### Screening sheets that contain gallium by minimum direct gap

To identify, among 12 sheets that contain gallium, a crystal with a minimum direct gap of 2.92 eV to within 0.09 eV, r2SCAN calculations in VASP are carried out for one candidate after another.

The table below lists the mean nearest-neighbour distance of each candidate, taken from calculations carried out previously.

| candidate | mean nearest-neighbour distance (Å) |
|---|---|
| Ga4Te3Se3 | 2.52 |
| GaTeCl | 2.33 |
| GaBi2SbTe6 | 2.91 |
| Ga4Se3S | 2.41 |
| GaTlSeS | 2.53 |
| Ga4TeSe2S | 2.44 |
| GaN | 1.84 |
| GaIn2Sb3S9 | 2.55 |
| GaI3 | 2.79 |
| NbGaSe2S2 | 2.39 |
| Ga3In3Te2Se4 | 2.55 |
| Ga2SeS | 2.40 |

Among sheets that contain gallium, a larger mean nearest-neighbour distance has generally gone together with a smaller minimum direct gap in earlier results. The search makes use of this.

We begin with Ga4TeSe2S, which gives 1.90 eV. To raise the result, a candidate with a smaller mean nearest-neighbour distance is needed, and GaTeCl (2.33 Å) is calculated next, giving 2.89 eV. As the value lies within the tolerance of the target, this crystal is the one sought, found after two runs.